**The band gap of BaTiO3 (cubic perovskite) as a function of strain along [001] under uniaxial stress**

The aim is the strain along [001] under uniaxial stress that brings the band gap of BaTiO3 (cubic perovskite) to 1.787 eV within 0.008 eV. The calculations use WC in FLEUR. All structures used here were relaxed beforehand with PBEsol. Calculations are available only at 0, +1.5, +3 and +4.5 %.

A first run at +4.5 % returns 1.630 eV. At the extreme setting the first result was too low, which leaves settings on one side only. The next run, at +1.5 %, gave 1.734 eV. Drawing a straight line through the last two results gives about 0.0 % for the target. At 0 %, the nearest setting available, the result is 1.792 eV. The result meets the target of 1.787 eV within the tolerance, ending the search after three runs.